## Setting the minimum direct gap of Cs2HgCl4 (P2_1) by means of biaxial strain in the (010) plane

The minimum direct gap of Cs2HgCl4 (P2_1) depends on the biaxial strain in the (010) plane. The aim is a value of 2.78 eV, within 0.01 eV. The runs use LDA in Quantum ESPRESSO 7.5. The structures used here come from an earlier relaxation with PBEsol. Calculations are available only at -1.6, -0.8, 0, +0.8 and +1.6 %.

The search starts at 0 %. The result is 2.74 eV. This value is too low. One run does not show which way to go. A second run is therefore made at -1.6 %. It gives 2.81 eV. The straight line through the last two points gives -0.91 %. The nearest possible setting is -0.8 %. There the value is 2.77 eV. This is within the tolerance. The search ends here.